Using rVV10 in the unnamed code, the bulk modulus was calculated for one candidate at a time, to find which of 10 crystals of space group C2/m that contain selenium reaches 39.69 GPa, within 0.60 GPa.

Previous calculations already provide the mean nearest-neighbour distance for all candidates. They are collected in the table.

```
candidate   mean nearest-neighbour distance (Å)
Ga2Se5                                     2.48
Ga2Se2S3                                   2.41
Al2Se5                                     2.45
GePb3Se4                                   2.72
PbSe                                       2.87
GeSnBi4Se8                                 2.91
TiSn2Se2S4                                 2.57
SnPb3Se4                                   2.81
Ga2SeS4                                    2.33
PtSnSe2S2                                  2.53
```

Earlier data on crystals of space group C2/m that contain selenium point the way here. Those with a larger mean nearest-neighbour distance mostly show a higher bulk modulus.

The search begins with Ga2Se5, which gives 24.25 GPa. That is too low, so a crystal with a larger mean nearest-neighbour distance comes next: GeSnBi4Se8, with a mean nearest-neighbour distance of 2.91 Å. It gives 39.70 GPa. So this is the crystal we were after, and no further candidates need checking.